Runs with PET-OMat-S in UPET 0.3.1 are to find the strain along [100] under uniaxial stress at which the volume per atom of WMo5 (P2/m) is 15.768 Å³, within 0.004 Å³. Only -1.5, -1, -0.5 and 0 % are available as settings.

The first setting, -0.5 %, gives 15.827 Å³.
Because stretching a crystal usually gives it more volume and the current value is too high, -1 % is tried next. It gives 15.799 Å³.
The last two points, joined by a straight line, give about -1.55 %. Closest available is -1.5 %, giving 15.770 Å³.
This is within tolerance, and the search ends after three runs.